## Finding the strain along [001] under uniaxial stress that gives Li2Te (antifluorite) the wanted birefringence

I need the strain along [001] under uniaxial stress at which Li2Te (antifluorite) has a birefringence of -0.028, with a tolerance of 0.001. To find it I ran PBEsol calculations in VASP 6.6.1 at several settings. My runs are limited to -4.5, -3, -1.5 and 0 %.

At 0 % the result is 0.000. The first run was at the end of the setting range, and its value was too high. With only one direction left, I moved to -3 %, which gave -0.018. The straight line through the last two results meets the target at about -4.7 %. At -4.5 %, the closest setting, the result is -0.029. The result is within tolerance of the target, so no further runs are needed. Total: three runs.